Calculations with LDA in GPAW were used to determine at which strain along [110] under uniaxial stress the minimum direct gap of BiClO (P4/nmm) comes to 2.39 eV, within 0.02 eV. Before these calculations, all structures were relaxed with PBE+D3(BJ). Runs are available at 0, +1.5, +3 and +4.5 % and at no other settings, which means the setting in question can only be one of these.

The first run, at 0 %, gives 2.82 eV. The first run sat at one end of the available settings, and its value came out too high. That left settings on one side only, so the search moved to +3 %, which gave 2.54 eV. Drawing a straight line through the two most recent points puts the target at roughly +4.6 %, and the run at +4.5 %, the nearest available setting, yields 2.40 eV. That is close enough to 2.39 eV to fall within the tolerance, and no further runs were needed.